For GaSb (zinc blende), which pressure gives a shortest interatomic distance of 2.315 Å, within 0.020 Å? Each run is a PBE calculation in the unnamed plane-wave code. The calculations can be done at -2, -1, 0, 1.8, 9, 30, 45 and 60 GPa and at no other setting.

The first run is at 45 GPa. It gives 2.358 Å. Because pressure usually brings the atoms closer together and the current value is too high, the next setting to try is 60 GPa. This yields 2.309 Å.

The tolerance is met. The search stops here. The runs, interpolated, place exactly 2.315 Å near 58.16 GPa.